### Finding the biaxial strain in the (001) plane at which Co3Pd (C2/m) has the desired in-plane stress

At what biaxial strain in the (001) plane does the in-plane stress of Co3Pd (C2/m) reach -4.32 GPa, within 0.80 GPa? This is determined by calculations with MEAM in LAMMPS 22 Jul 2025. Calculations are possible at -1.5, -0.75, +0.75 and +1.5 % and at no other settings.

Starting at -1.5 %, the result is -8.99 GPa. It is known that more stretching needs more tensile stress. With the current value too low, this points to -0.75 % as the next setting, which gives -4.21 GPa. This is within the tolerance, and the search ends here. Interpolating between the runs gives about -0.767 % for a value of exactly -4.32 GPa.